The task is to pick, from 12 films that contain phosphorus, one with an ionisation energy of 5.065 eV, allowing 0.040 eV either way. The ionisation energy of each candidate is calculated with r2SCAN in the unnamed plane-wave code, one at a time. Before these calculations, the structures had been relaxed with another method, PBEsol.

We begin with what earlier calculations tell us: the band gap of every candidate, shown in the table below.

| candidate | crystal structure | film | band gap (eV) |
|---|---|---|---|
| AlInSbP(11-20) | R3m | 6.3 Å | 0.3 |
| Ga2In2BiP3(010) | Cm | 10.2 Å | 0.9 |
| Zr4P4C(100) | I4/mmm | 4.6 Å | 0.7 |
| Ga3InSb2AsP(010) | Cm | 10.5 Å | 0.9 |
| AlGa4P2N3(11-20) | R3m | 6.8 Å | 1.6 |
| AlIn2SbP2(010) | Imm2 | 10.6 Å | 0.6 |
| NiP2(001) | Pa-3 | 5.4 Å | 0.3 |
| Ga2AsP(110) | I-42d | 13.7 Å | 1.1 |
| CaCdGeP2(11-20) | P6_3mc | 4.0 Å | 0.7 |
| Ga4SbAsP2(11-20) | R3m | 10.0 Å | 0.8 |
| PaSbP(100) | – | 9 Å, P at the surface | 0.2 |
| ScP(11-20) | P6_3/mmc | 3.7 Å | 1.2 |

Among films that contain phosphorus, earlier results show that the ionisation energy is mostly higher when the band gap is larger. This guided which candidate we tried. The first candidate is ScP(11-20), and its ionisation energy comes out as 5.506 eV. We need to bring the value down, so the next crystal should have a smaller band gap. We pick Zr4P4C(100) (0.7 eV) and get 4.323 eV. The result is below the target. Following the rule of thumb, we turn to a larger band gap and try Ga2AsP(110) (1.1 eV), which gives 5.337 eV. The result is above the target. Following the rule of thumb, we turn to a smaller band gap and try Ga4SbAsP2(11-20) (0.8 eV), which gives 5.059 eV. This crystal fulfils the target of 5.065 eV. It is the one we were looking for, found after four runs.